### Adjusting the share of S replaced by Te to obtain the required lattice parameter a in CdS (wurtzite)

This section determines, by PBEsol calculations in VASP, the share of S replaced by Te that brings the lattice parameter a of CdS (wurtzite) to 4.1334 Å with a tolerance of 0.0200 Å. Calculations can be run only at the following settings: 0, 25, 50, 75 and 100 %.

The search begins at 100 %, where the value is 4.5884 Å. The first run was made at one end of the range of settings, and its value came out too high. Only settings on one side of it therefore remain, so 75 % was run next, giving 4.4771 Å. The step helped but fell short, and so 50 %, beyond it, is tried next. It gives 4.3692 Å. The last step went the right way but not far enough, so the next run is at 25 %, further on. It gives 4.2497 Å. The last two points, joined by a straight line, meet the target at around 1 %. Taking the nearest available setting, 0 %, the result is 4.1304 Å. This falls within tolerance, so the search is complete after five runs.